Which biaxial strain in the (001) plane gives TiN (rock salt) the wanted volume per atom

For TiN (rock salt), the biaxial strain in the (001) plane is varied until the volume per atom reaches 9.385 Å³, within 0.020 Å³. Each value comes from PBEsol in the unnamed code. Runs are restricted to -0.75, 0, +0.75 and +1.5 %, and no other settings can be requested.

We start at −0.75 % and obtain 9.181 Å³. The current result is too low, and stretching a crystal usually gives it more volume. The search therefore moves to 0 % and obtains 9.287 Å³. A straight line through the last two runs reaches the target at about +0.69 %. The nearest available setting is +0.75 %, which gives 9.396 Å³. This meets the target of 9.385 Å³ within tolerance, and the search ends after three runs in total.